# A crystal with a set density among crystals that contain tantalum

Search among 13 crystals that contain tantalum for a density of 4.526 g/cm³ within 0.400 g/cm³, calculating one candidate at a time with PBE in the unnamed plane-wave code. Candidates and their known mean atomic mass:

| candidate | structure | mean atomic mass (u) |
|---|---|---|
| Ta2N | P-31m | 125.30 |
| TaMo2C3 | P-3m1 | 68.15 |
| YTaSe3 | P6_3/mmc | 101.35 |
| TaAs | P1 | 127.94 |
| Sc3Ta | P6/mmm | 78.95 |
| TaBe | CsCl type | 94.98 |
| TaSi | rock salt | 104.52 |
| Ta3S4 | R-3m | 95.87 |
| TaBe3Al | Pm-3m | 46.99 |
| TaNiN2 | R-3m | 66.91 |
| Ta3Ag | P6_3/mmc | 162.68 |
| TiTaAlWC4 | P1 | 60.96 |
| TaTl | P6/mmm | 192.66 |

For crystals that contain tantalum, earlier results link a higher mean atomic mass mostly to a higher density, which guides the next choice.

1. Start with TaSi. Its density is 10.164 g/cm³.
2. To bring the result down, TaBe3Al was tried, having a lower mean atomic mass of 46.99 u. It gives 4.431 g/cm³.

It is within tolerance, so this is the crystal sought.